### Matching a required density within crystals of space group C222

Which of 12 crystals of space group C222 has a density of 5.5 g/cm³, within 0.2 g/cm³? The density is calculated with PET-OMat-S in UPET, one candidate at a time. For each candidate, the mean atomic mass is available in advance, as shown below.

| candidate | mean atomic mass (u) |
|---|---|
| Ti2NbMoSi8 | 42.4 |
| Ti3MoN2 | 44.6 |
| AgAuSn8 | 125.5 |
| TiTa2NbSi8 | 60.6 |
| Zr3HfO8 | 48.3 |
| Ti2TaAl6 | 48.7 |
| Sn2CO6 | 38.4 |
| ZrTaW2Si8 | 72.0 |
| TaNb3Si8 | 57.0 |
| HfNb3O8 | 48.8 |
| WSi2O6 | 37.3 |
| ZrTi2TaSi8 | 49.4 |

In earlier results for crystals of space group C222, the mean atomic mass and the density mostly rise together: a higher mean atomic mass is accompanied by a higher density. The choice of candidates follows this trend. The first crystal calculated is WSi2O6, with a density of 3.8 g/cm³. Since the result is too low, a higher mean atomic mass is required. The candidate ZrTaW2Si8 (72.0 u) gives 8.2 g/cm³. By a straight line through the last two points, the target lies near a mean atomic mass of 50.7 u. ZrTi2TaSi8, with 49.4 u, comes closest and gives 5.5 g/cm³. This is the crystal that was sought, and the search ends after three runs.